Matching a target volume per atom in TaNbCN (P4/mmm) by varying the biaxial strain in the (001) plane

The volume per atom of TaNbCN (P4/mmm) is to be brought to 10.73 Å³, within 0.04 Å³. The required biaxial strain in the (001) plane is found by runs with r2SCAN, done in VASP 6.6.1. Available settings: -2.4, -1.2, 0, +1.2 and +2.4 %. No other settings can be run.

The starting point is 0 %. There, 10.94 Å³ is found. The present value is too high. The side to search is set by a known relation: stretching a crystal usually gives it more volume. Accordingly -1.2 % is used. It yields 10.74 Å³. The result is close enough to 10.73 Å³, and the search is complete.